For Ti2AlGa (P4/mmm), we search for the biaxial strain in the (001) plane that gives a volume per atom of 16.100 Å³ within 0.020 Å³, using PBE in VASP 6.6.1. Runs exist only at the following settings: 0, +0.75, +1.5 and +2.25 %.

The search begins at 0 %, which gives 15.977 Å³. The current value is too low, and stretching a crystal usually gives it more volume. The search therefore continues with +0.75 %, where it finds 16.103 Å³. With this result inside the tolerance, the search is complete.